The aim is to find, among 9 crystals of space group P4/mmm, one with a longitudinal speed of sound of 3.02 km/s to within 0.20 km/s. I compute the longitudinal speed of sound for one candidate at a time using PET-OMat-S in UPET. I start from the mean nearest-neighbour distance values of the candidates, known from earlier calculations and collected in the following table.

| candidate | mean nearest-neighbour distance (Å) |
|---|---|
| SnPbSe2 | 3.07 |
| Mn2NiPd | 2.58 |
| HfCo2Si | 2.49 |
| Mn2Cr2C | 2.03 |
| Mn2PdRh | 2.66 |
| La2CuAu | 3.21 |
| Cu3Ru | 2.56 |
| K2TiWO6 | 2.10 |
| Ti2Al5Co | 2.69 |

I guide the selection by a trend seen in earlier results for crystals of space group P4/mmm: a larger mean nearest-neighbour distance mostly comes with a lower longitudinal speed of sound.

I start with Mn2NiPd, whose longitudinal speed of sound comes out as 4.83 km/s. With the result above the target, I move to SnPbSe2, whose mean nearest-neighbour distance of 3.07 Å is larger. The calculation gives 3.33 km/s. The last two results, joined by a straight line, place the target at a mean nearest-neighbour distance of roughly 3.17 Å. I take La2CuAu, whose mean nearest-neighbour distance of 3.21 Å is closest, and obtain 3.13 km/s. This crystal is the one sought, as its value is close enough to 3.02 km/s to meet the tolerance.